**Finding the pressure that gives TiNbMo4 (P2/m) its target lattice parameter c**

At which pressure does the lattice parameter c of TiNbMo4 (P2/m) hit 7.6678 Å, within 0.0030 Å? We find out by running PBE calculations in VASP. The choice is restricted to the settings we can actually run, which are 0, 1.5, 3 and 6 GPa.

We start at 3 GPa and get 7.6989 Å. So far the result is too high. We know that pressure usually shortens the lattice parameters, so that points to 6 GPa as the next setting. It gives 7.6663 Å.

That is inside the tolerance, so the search stops here after two runs. Interpolated between runs, the setting for exactly 7.6678 Å comes to about 5.86 GPa.